# Si3GeSn4 (Pm): strain along [010] under uniaxial stress for a specified volume per atom

Task: find the strain along [010] under uniaxial stress at which the volume per atom of Si3GeSn4 (Pm) reaches 26.79 Å³, within 0.02 Å³. Calculations with PET-OMAD-S in UPET answer this. Runs are possible only at -3, -2, -1 and 0 %.

Run 1 is at 0 %: 27.15 Å³.

The value is too high. Since stretching a crystal usually gives it more volume, the next run uses −1 %, which gives 27.03 Å³.

From a straight line through the last two points, the target lies near −3.0 %. At −3 %, the nearest setting, the result is 26.79 Å³.

This is close enough to 26.79 Å³. The search is complete.